Calculations with PBE+D3 in CP2K are used to find, among 11 crystals that contain indium, a crystal with an effective electron mass of 0.68 mₑ, within 0.01 mₑ. The candidates are treated one at a time. Structural relaxation had been carried out beforehand with PBE, and the resulting structures were used without further change.

Values of the minimum direct gap, obtained in earlier calculations, are available for all candidates and are given below.

| candidate | minimum direct gap (eV) |
|---|---|
| AlGa4In3P8 (Pm) | 0.972 |
| Al2InN3 (Cm) | 1.826 |
| AlGaIn2Se6 (Cm) | 0.689 |
| Al2GaIn3N6 (Cm) | 0.843 |
| Al2Ga2InAs5 (Cm) | 0.497 |
| AlInO3 (R3c) | 2.301 |
| AlInS3 (R-3) | 1.427 |
| AlGaIn2S6 (Cm) | 1.260 |
| AlGa4In3N8 (Pm) | 0.639 |
| AlGaInN3 (P3m1) | 0.773 |
| CaLiInF6 (P-31c) | 5.509 |

Among crystals that contain indium, a larger minimum direct gap has generally been found to accompany a larger effective electron mass in earlier results. The selection of candidates is guided accordingly.

The search begins with AlGaIn2S6, for which the calculation gives 0.17 mₑ.

The result is below the target, which points to a crystal with a larger minimum direct gap. For CaLiInF6, with a minimum direct gap of 5.509 eV, the value obtained is 0.68 mₑ.

This crystal is therefore the one that was sought, and the search ends after two runs.